The target is a density of states near the Fermi level of 1.684 states/eV per atom for V (bcc), within 0.006 states/eV per atom. The setting to vary is the pressure. Each run uses LDA in SIESTA. We can run the calculation at 0, 3, 6 and 12 GPa only.

Start at 12 GPa. The result is 1.602 states/eV per atom. Run one used an end setting and came out too low. That leaves settings on one side only. Next is 6 GPa, which gives 1.647 states/eV per atom. Draw a straight line through the last two results. It meets the target near 1.1 GPa. So the next run is at 0 GPa, which gives 1.700 states/eV per atom. From the last two runs, a straight line puts the target at about 1.8 GPa. The nearest setting is 3 GPa. There we get 1.670 states/eV per atom. Settings 0 GPa and 3 GPa are neighbours. The target 1.684 states/eV per atom lies between their results. Neither result is close enough. 3 GPa comes closest, with 1.670 states/eV per atom. On a straight line between the two, the target is reached at about 1.6 GPa.

Here are all the runs, in the order in which they were made.

```
pressure (GPa)  DOS within 0.2 eV of the Fermi level (states/eV per atom)
12                                                                  1.602
6                                                                   1.647
0                                                                   1.700
3                                                                   1.670
```